Calculations with PBEsol in VASP 6.6.1 are used to find the biaxial strain in the (0001) plane at which the minimum direct gap of AlN (wurtzite) comes to 4.3 eV, to within 0.1 eV. Calculations are available only at -2, -1, 0, +1 and +2 %.

Initially, a run is made at +2 %. It returns 3.7 eV. A value that is too low at the very edge of the range leaves only one direction open. Accordingly, +1 % is tried next, with a result of 3.9 eV. On a linear estimate from the last two points, the target would be met at about -1.0 %. A run at -1 %, the nearest setting available, gives 4.3 eV. The result meets the target of 4.3 eV within the tolerance, so the search stops after three runs.